Which of the films with (010) faces comes closest to the wanted ionisation energy

Candidates from a set of 10 films with (010) faces are calculated in turn, with HSE06@PBE in GPAW, until one has an ionisation energy within 0.1 eV of 5.9 eV. The geometries come from an earlier relaxation with r2SCAN. The band gap of each candidate is known from earlier calculations and is listed below.

| candidate | crystal structure | film | band gap (eV) |
|---|---|---|---|
| BiSI(010) | Pnma | 4.2 Å | 3.02 |
| GaIn2AsP2(010) | Imm2 | 6.1 Å | 1.09 |
| PbSnS2(010) | Amm2 | 10.3 Å | 1.53 |
| YNbO4(010) | C2/c | 10.9 Å | 5.53 |
| Nb2O5(010) | Pmmn | 19.5 Å | 3.16 |
| NaHO(010) | P2_1/m | 10.1 Å | 4.33 |
| Ta2O5(010) | Cmmm | 6.6 Å | 3.79 |
| GaIn3P4(010) | Cm | 6.1 Å | 1.84 |
| LiInSe2(010) | Pna2_1 | 4.2 Å | 3.20 |
| HfSiO4(010) | Cmmm | 9.8 Å | 3.06 |

Previous results for films with (010) faces relate the two properties. Those with a larger band gap mostly have a higher ionisation energy, and this directs the choice.

The first candidate is Ta2O5(010). Its ionisation energy comes out as 6.8 eV. The result exceeds the target. The next candidate should have a smaller band gap, and HfSiO4(010), at 3.06 eV, is chosen. It yields 8.0 eV. The value for HfSiO4(010) went against the rule of thumb, away from the target. This shows that the band gap does not account for everything. The search carries on. A value above the target calls for a smaller band gap. The choice is GaIn2AsP2(010), whose band gap is 1.09 eV, and its result is 5.3 eV. A linear estimate places the target at a band gap of about 1.53 eV. Among those not yet calculated, PbSnS2(010) comes closest with 1.53 eV. It yields 5.2 eV. The result for PbSnS2(010) moved away from the target, against the rule of thumb. The band gap is evidently not all that counts. The search continues. To raise the value, a candidate with a larger band gap is taken: GaIn3P4(010), at 1.84 eV. The result is 5.9 eV. The result matches the target of 5.9 eV within the tolerance. This crystal is the one looked for.